Finding the biaxial strain in the (001) plane that gives ZnO (P4/mmm) a target density

The density of ZnO (P4/mmm) should come to 4.73 g/cm³, within 0.02 g/cm³. I search over the biaxial strain in the (001) plane, with rVV10 in VASP 6.6.1. I have no settings other than -2.4, -1.2, 0, +1.2 and +2.4 % to work with.

At +2.4 % the result is 4.47 g/cm³. I need to correct a value that is too low. Given that stretching a crystal usually lowers its density, the setting to try is +1.2 %. It yields 4.58 g/cm³. From a straight line through the last two runs: about -0.4 %. Next run at 0 %, the closest I can use. Result: 4.69 g/cm³. Right way, too small a step. I try -1.2 %, which gives 4.81 g/cm³. The search ends without a match. -1.2 % and 0 % are neighbouring settings whose results bracket 4.73 g/cm³, yet both miss the tolerance. I keep 0 % as the closest, at 4.69 g/cm³. Interpolating linearly, 4.73 g/cm³ would be reached at about -0.4 %.